**Identifying a crystal with a target band gap among crystals that contain zinc**

The task was to identify which of 13 crystals that contain zinc has a band gap of 1.93 eV within 0.10 eV. The band gap was computed successively for individual candidates with HSE03 in VASP. The structures entering these calculations had been optimized with r2SCAN. Below, each candidate is listed together with its known mean atomic mass.

<table>
<tr><th>candidate</th><th>mean atomic mass (u)</th></tr>
<tr><td>ZnBi2O6 (Pmn2_1)</td><td>64</td></tr>
<tr><td>MgZnSiO4 (Cm)</td><td>26</td></tr>
<tr><td>ZnSe (wurtzite)</td><td>72</td></tr>
<tr><td>ZnHg3Se2S2 (Cm)</td><td>111</td></tr>
<tr><td>Zn2Co3O8 (P6_3mc)</td><td>34</td></tr>
<tr><td>Mg2Zn3O5 (Imm2)</td><td>32</td></tr>
<tr><td>Zn6Sb3As (R-3m)</td><td>83</td></tr>
<tr><td>Zn2AgBO4 (I-42m)</td><td>39</td></tr>
<tr><td>ZnAlInO4 (Imma)</td><td>39</td></tr>
<tr><td>Zn5TeSeS3 (Imm2)</td><td>63</td></tr>
<tr><td>ZnCu2GeTe4 (I-4)</td><td>97</td></tr>
<tr><td>ZnSe (zinc blende)</td><td>72</td></tr>
<tr><td>ZnCu2GeSe4 (I-4)</td><td>73</td></tr>
</table>

The choice of candidates was guided by earlier results for crystals that contain zinc, in which a higher mean atomic mass mostly goes with a smaller band gap.

For Zn6Sb3As, the first candidate, the calculation yields 0.00 eV. To raise the result, we selected a crystal with a lower mean atomic mass: Zn2AgBO4, at 39 u. Its calculation yields 1.85 eV. This crystal thus satisfies the target of 1.93 eV within the tolerance and is the one sought.